This search looked for the pressure that gave Ge6Te3Se2S (C2/m) a lattice parameter c of 6.86 Å, within 0.01 Å. The lattice parameter c was calculated with PBE, using VASP. Calculations could be done only for the settings 0, 1.5, 3 and 6 GPa, and no values between or beyond these were available.

The first run, at 0 GPa, gave 7.09 Å.

At this point the value was too high. From physics, pressure usually shortens the lattice parameters. Following this, 3 GPa was run next and gave 6.97 Å.

The last two runs, joined by a straight line, pointed to about 5.7 GPa. Since the nearest available setting was 6 GPa, the run was made there. It gave 6.86 Å.

This was within the tolerance of the target, so the search ended.